# How the biaxial strain in the (0001) plane was adjusted to set the mean nearest-neighbour distance of Si3SnC4 (P3m1)

For Si3SnC4 (P3m1), we looked for the biaxial strain in the (0001) plane at which the mean nearest-neighbour distance was 1.9122 Å, give or take 0.0010 Å. We ran PET-OMAD-S in UPET at one setting after another. We restricted ourselves to -3, -1.5, 0, +1.5 and +3 %, because no calculations could be carried out at any other setting.

The first run, at +3 %, gave 1.9240 Å.
At this point the value was too high. We knew that stretching a crystal usually moves its atoms apart, so we chose 0 % as the next setting, on the side that this pointed to. It gave 1.9122 Å.
This result was within the tolerance. At 0 %, the value was 1.9122 Å, close enough to 1.9122 Å, after two runs.